This section reports on a search among 10 crystals of space group C2/m for one with a formation energy of -0.731 eV/atom, with a tolerance of 0.090 eV/atom. Each candidate is calculated in turn with PBE in Quantum ESPRESSO.

The mean atomic mass of each candidate is already known and is listed in the following table.

| candidate | mean atomic mass (u) |
|---|---|
| Mn5CdTe6 | 96.06 |
| Mn4ZnO8 | 31.78 |
| TiTa3C4 | 79.85 |
| TiV2CrO8 | 27.48 |
| Hf2CN | 95.75 |
| Sr2Zr2GaIr4 | 132.92 |
| ZrTa5C6 | 89.00 |
| WMo6 | 108.51 |
| Ta6O13 | 68.09 |
| Cd2Ni3Sn2 | 91.19 |

Within crystals of space group C2/m, earlier results suggest that the formation energy is mostly higher where the mean atomic mass is higher. The candidates are chosen with this in mind. The search started from Ta6O13, for which the calculated formation energy is -2.639 eV/atom. As the value is too low, the search moved to a higher mean atomic mass, taking Sr2Zr2GaIr4 (132.92 u). The outcome was -0.465 eV/atom. As the value is too high, the search moved to a lower mean atomic mass, taking WMo6 (108.51 u). The outcome was -0.001 eV/atom. Against expectation, the value for WMo6 lies further from the target, so the mean atomic mass cannot account for everything. The search is continued nonetheless. Since the value exceeds the target, the next candidate was chosen with a lower mean atomic mass. This is TiTa3C4, at 79.85 u, and the result was -0.760 eV/atom. This identifies the crystal sought, and no further candidates need to be examined.